For Sb2Te2S (Cm), a lattice parameter b of 4.0563 Å is wanted, within 0.0050 Å. The pressure that gives it is found from rev-vdW-DF2 calculations in VASP. Only the settings 0, 1.5, 3, 4.5 and 6 GPa are available for runs.

The first run is made at 0 GPa. It gives 4.1328 Å. 3 GPa is chosen next. The reason is that the current value is too high and pressure usually shortens the lattice parameters. The run at 3 GPa gives 4.0789 Å. A straight line through the last two runs reaches the target at about 4.3 GPa. The nearest available setting is 4.5 GPa. It gives 4.0538 Å. With this, the tolerance is met after three runs. No further runs are made.